Using PET-OMAD-S in UPET, I compute the mean nearest-neighbour distance of one candidate after another among 12 crystals that contain zirconium until one is at 2.0663 Å to within 0.0300 Å. The table below gives the mean atomic mass of each candidate, which I already had.

\begin{tabular}{lrr}
\hline
candidate & structure & mean atomic mass (u) \\
\hline
ZrIn3N4 & Pm-3m & 61.5 \\
Zr3Hf & Imm2 & 113.0 \\
ZrNb2IrSi4 & Pm & 72.7 \\
ZrSnPb2O6 & I4mm & 72.0 \\
Zr3HfO8 & Immm & 48.3 \\
Zr3Ta2C5 & R-3m & 69.6 \\
Zr2AlN & P6\_3/mmc & 55.9 \\
Zr3NbC4 & R-3m & 51.8 \\
Zr3HfCN3 & Pm-3m & 63.3 \\
Zr4Sb4C & I4/mmm & 96.0 \\
Lu3ZrN4 & Pm-3m & 84.0 \\
Zr3Cu2Rh & Cmmm & 83.9 \\
\hline
\end{tabular}

Among crystals that contain zirconium, a higher mean atomic mass has mostly gone with a larger mean nearest-neighbour distance in earlier results, so I let that guide the choice.

Candidate 1 is Zr3HfCN3. Result: 2.2829 Å. The result is above the target, so I picked Zr3HfO8, with a lower mean atomic mass of 48.3 u. Result: 2.0850 Å. That matches 2.0663 Å within tolerance, so I have my crystal.